Search among crystals that contain gallium for a specified formation energy

Among 11 crystals that contain gallium, a crystal with a formation energy of -1.45 eV/atom (tolerance 0.05 eV/atom) is sought. Candidates are calculated one after the other with LDA using GPAW 26.7.0.

The volume per atom of each candidate is known from earlier calculations and is listed in the following table.

| candidate | volume per atom (Å³) |
|---|---|
| ScGaN2 (R-3m) | 10.1 |
| Ga4Sb3P (Amm2) | 25.6 |
| GaAlAs2 (P3m1) | 22.4 |
| LiGaO2 (R-3m) | 8.7 |
| GaInSe2 (P-6m2) | 25.6 |
| AlGaAg2Te4 (I-4) | 28.8 |
| GaAlAs2 (P-4m2) | 22.4 |
| Ga2Ge2O5 (P-3m1) | 11.4 |
| VGa (P4/mmm) | 13.2 |
| AlGaIn2As4 (P-42m) | 24.6 |
| Ga3As2N (I-4m2) | 18.1 |

In earlier results for crystals that contain gallium, the volume per atom and the formation energy mostly rise together: a larger volume per atom is accompanied by a higher formation energy. The choice of candidates follows this trend.

The first crystal calculated is GaAlAs2 (P-4m2), with a formation energy of -0.39 eV/atom.

As the value lies above the target, Ga2Ge2O5 is selected, having a smaller volume per atom of 11.4 Å³. It gives -1.46 eV/atom.

The crystal looked for is thus identified, its result matching the target of -1.45 eV/atom.